# The pressure at which Sc2BeP2S (P-6m2) reaches the wanted band gap

For Sc2BeP2S (P-6m2), we want a band gap of 0.388 eV (within 0.020 eV) and ask which pressure gives it. Calculations with r2SCAN in GPAW were used to find out. Our choice was restricted to the settings we could actually run, which were 0, 1.5, 3 and 6 GPa.

We started at 0 GPa and got 0.739 eV. The value from the first run, at the extreme setting, was too high. With only one direction left to go, we moved on to 3 GPa. This run gave 0.556 eV. From a straight line through the last two runs we expect the target at about 5.8 GPa. The nearest setting is 6 GPa, giving 0.379 eV. That lies within the tolerance of the target, so no more runs are needed.